We seek, among 15 elemental crystals, a crystal whose elastic constant C12 is 161 GPa, to within 9 GPa. Candidates are calculated one after another with optB88-vdW in CP2K 2026.2.

The following table gives the volume per atom of the candidates. The values come from earlier calculations.

| candidate | volume per atom (Å³) |
|---|---|
| Ta (bcc) | 18.17 |
| Sn (P6_3/mmc) | 37.54 |
| Ag (bcc) | 18.22 |
| Ag (fcc) | 18.01 |
| Re (fcc) | 14.98 |
| Li (bcc) | 20.23 |
| Mo (bcc) | 15.81 |
| Nb (bcc) | 18.28 |
| Au (fcc) | 17.95 |
| Ba (bcc) | 61.81 |
| Pt (fcc) | 15.78 |
| K (bcc) | 72.20 |
| Ir (fcc) | 14.54 |
| Ge (P6_3/mmc) | 24.23 |
| Ru (fcc) | 13.91 |

Among elemental crystals, a larger volume per atom has in earlier results mostly gone together with a lower elastic constant C12. The search draws on this tendency.

We begin with Ru, which gives 226 GPa. This is too high, so a crystal with a larger volume per atom comes next. It is Ge, with a volume per atom of 24.23 Å³, and it gives 28 GPa. The last two results define a straight line. It reaches the target at a volume per atom of roughly 17.30 Å³, so Au, at 17.95 Å³, is next. Its value is 140 GPa. A linear estimate gives a volume per atom of about 16.77 Å³ for the target. Of the candidates left, Mo lies closest, at 15.81 Å³. It gives 164 GPa. With this result the target is met within the tolerance. This crystal is the answer, and the search took four runs.